### Tuning the mean nearest-neighbour distance of Si3Ge3N8 (P3) by biaxial strain in the (11-20) plane

For Si3Ge3N8 (P3), the biaxial strain in the (11-20) plane is adjusted until the mean nearest-neighbour distance comes to 1.774 Å, within 0.001 Å. The mean nearest-neighbour distance is calculated with PET-OMAD-S in UPET. Runs are available only at 0, +1, +2 and +3 %.

At 0 %, the first run gives 1.762 Å. The last result was too low. The next setting was chosen on the side indicated by a known effect. That effect is that stretching a crystal usually moves its atoms apart. With +2 %, the value is 1.774 Å. The target of 1.774 Å is reached within the tolerance. The search ends here after two runs.